### Searching crystals of space group C2/m for a target Young's modulus

The Young's modulus should be 276 GPa, within 10 GPa. Candidates: 14 crystals of space group C2/m, calculated in turn with PET-OMat-S+D3(BJ) in UPET 0.3.1. Each candidate's mean nearest-neighbour distance is already known from earlier calculations, as listed below.

| candidate | mean nearest-neighbour distance (Å) |
|---|---|
| ZrHfSn2Se4S4 | 2.610 |
| Bi4Se5S | 2.887 |
| MgZnCl4 | 2.479 |
| Sc4GaInN6 | 2.210 |
| CaCdBr4 | 2.826 |
| Bi4AsTe4Br | 3.037 |
| Sc3In2N5 | 2.243 |
| Mg2SnBr6 | 2.719 |
| BiSb3Te6 | 3.022 |
| BiSbTe2S | 2.950 |
| Bi4TeS5 | 2.801 |
| Y2Sc2InN5 | 2.290 |
| InTe | 2.873 |
| ZrHf2S6 | 2.538 |

For crystals of space group C2/m, earlier results link mean nearest-neighbour distance and Young's modulus: where the mean nearest-neighbour distance is larger, the Young's modulus is mostly lower. This sets the order of the search.

Starting with BiSb3Te6: 40 GPa.

Too low. Y2Sc2InN5, whose mean nearest-neighbour distance is 2.290 Å, is smaller in mean nearest-neighbour distance and gives 280 GPa.

This crystal meets the target within the tolerance. The search stops here.